## Which of the crystals that contain sulfur has the wanted density

Which of 12 crystals that contain sulfur has a density of 3.54 g/cm³, within 0.20 g/cm³? Candidates are calculated one at a time with PET-OMat-S in UPET. Already available for every candidate is the mean atomic mass, listed here.

```json
[
  {"candidate": "CaMg2Sn2S5", "structure": "I4/mmm", "mean atomic mass (u)": 48.64},
  {"candidate": "Pb4SeS3", "structure": "Pmmm", "mean atomic mass (u)": 125.49},
  {"candidate": "Cd4SnS5", "structure": "R-3m", "mean atomic mass (u)": 72.86},
  {"candidate": "Be4CdTeS4", "structure": "R3m", "mean atomic mass (u)": 40.43},
  {"candidate": "Cd3TeSeS", "structure": "Cm", "mean atomic mass (u)": 95.98},
  {"candidate": "ScAgTeS", "structure": "P1", "mean atomic mass (u)": 78.12},
  {"candidate": "Cs2BaZrS4", "structure": "P-3m1", "mean atomic mass (u)": 77.83},
  {"candidate": "Ta3S4", "structure": "C2/m", "mean atomic mass (u)": 95.87},
  {"candidate": "MgZn4Se4S", "structure": "R3m", "mean atomic mass (u)": 63.38},
  {"candidate": "Ge5Se4S", "structure": "R-3m", "mean atomic mass (u)": 71.11},
  {"candidate": "ZnS", "structure": "P6_3mc", "mean atomic mass (u)": 48.72},
  {"candidate": "Ga3Ge2BiS8", "structure": "C222", "mean atomic mass (u)": 58.56}
]
```

Within crystals that contain sulfur, earlier results mostly pair a higher mean atomic mass with a higher density. The selection follows this.

Starting with Ga3Ge2BiS8, the result is 4.68 g/cm³. The result lies above the target, so the search moves to a lower mean atomic mass. Be4CdTeS4, at 40.43 u, gives 3.73 g/cm³. Found it. This crystal meets the tolerance after two runs.